Calculations with LDA in CP2K were used to determine at which biaxial strain in the (001) plane the density of MgF2 (rutile) came to 3.177 g/cm³, within 0.004 g/cm³. Runs were possible at -1, -0.5, 0, +0.5 and +1 % and at no intermediate or further settings.

The search began at +0.5 %, which gave 3.198 g/cm³. The value so far was too high. Since stretching a crystal usually lowers its density, the next run used +1 %, which gave 3.176 g/cm³. This was within the tolerance, and the search ended there. Between the runs, an interpolation gave about +0.977 % as the setting for exactly 3.177 g/cm³.